At which thickness of a film with (100) faces does the density of states near the Fermi level of YRu2P2 (I4/mmm) come to 0.565 states/eV per atom, within 0.004 states/eV per atom? This is answered with calculations using PBEsol in the unnamed code. The choice is limited to 4, 6, 8 and 10 Å, because runs were possible only at these settings.

The first run, at 4 Å, gives 0.753 states/eV per atom.

With the first run at the limit of the range and its value too high, only the settings on the far side were left to try. 6 Å came next and gave 0.577 states/eV per atom.

Going in the same direction, the next run is at 8 Å, since the last step was not large enough. The result is 0.566 states/eV per atom.

The difference from the target is within the tolerance, and the search was complete after three runs.